Goal of this search: a density of 15.120 g/cm³ for AlW3 (Immm), with a tolerance of 0.010 g/cm³. The setting varied is strain along [001] under uniaxial stress. Calculations use PBE in VASP 6.6.1. For this search, the available settings are 0, +1.2, +2.4 and +3.6 %. Values in between cannot be calculated.

First try: +3.6 %. This gives 14.979 g/cm³. Our value is too low. Because stretching a crystal usually lowers its density, the search moves toward +1.2 %. That run gives 15.126 g/cm³. It meets the tolerance. In total the search took two runs.